### Solution: a crystal among crystals of four elements with a set mean nearest-neighbour distance

We search 14 crystals of four elements for a mean nearest-neighbour distance of 2.4391 Å, allowing 0.0200 Å. The candidates are calculated one after another with PBEsol+D3(BJ), using GPAW 26.7.0.

Below, each candidate is listed with its mean atomic mass, which is known beforehand.

```
candidate   structure  mean atomic mass (u)
SrCaAsCl         Pmmm                 59.52
MgCdSeS          Pmm2                 61.94
Zn2BeSeS2        P3m1                 47.14
Al2InBP4         P3m1                 37.94
MgZn2SeS2        P3m1                 49.69
Ga3SbAsP         Pmm2                 72.80
SrAl2GaSi       P-3m1                 47.88
Al4Ga2As5P       P3m1                 54.41
Ga2Cu2TeS3         C2                 61.29
AlGa3AsP3          Cm                 50.50
Al2Se2BrCl       Pmm2                 54.54
SrPbAsBr         Pmm2                112.41
CdHgSeS          Pmm2                106.01
BaCaAsI          Pmm2                 94.81
```

Among crystals of four elements, a higher mean atomic mass mostly goes with a larger mean nearest-neighbour distance, according to earlier results. We use this to choose the next candidate.

1. The search starts with MgCdSeS, which gives 2.4776 Å.
2. Since the value is too high, we choose SrCaAsCl, whose mean atomic mass is lower, at 59.52 u. Its result is 2.8601 Å.
3. For SrCaAsCl, the value went the wrong way, contrary to the rule of thumb. The mean atomic mass clearly does not decide everything, and we go on. To bring the value down, we pick a crystal whose mean atomic mass is lower: Zn2BeSeS2, at 47.14 u. The result is 2.2394 Å.
4. A linear estimate based on the last two results points to a mean atomic mass of about 51.12 u. We take AlGa3AsP3, whose mean atomic mass of 50.50 u is closest among those left, and get 2.3595 Å.
5. Since the value is too low, we choose Al2Se2BrCl, whose mean atomic mass is higher, at 54.54 u. Its result is 2.4470 Å.

Its value matches the target of 2.4391 Å within the tolerance, and the search stops after five runs.